The biaxial strain in the (110) plane at which the volume per atom of Sr2TaGaO6 (Fm-3m) comes to 13.034 Å³, within 0.030 Å³, is sought. Calculations were performed with PET-OMat-S in UPET. No settings other than 0, +1, +2 and +3 % were considered in the calculations.

At 0 %, the first run yields 12.719 Å³. The next run used +1 %, which gave 12.884 Å³. This setting was chosen on the side indicated by physics, since stretching a crystal usually gives it more volume and the preceding value was too low. By a linear estimate from the last two runs, the target lies at about +1.9 %. The run is made at the nearest available setting, +2 %, and gives 13.053 Å³. The target 13.034 Å³ is thereby reached within the tolerance, and no further runs were made.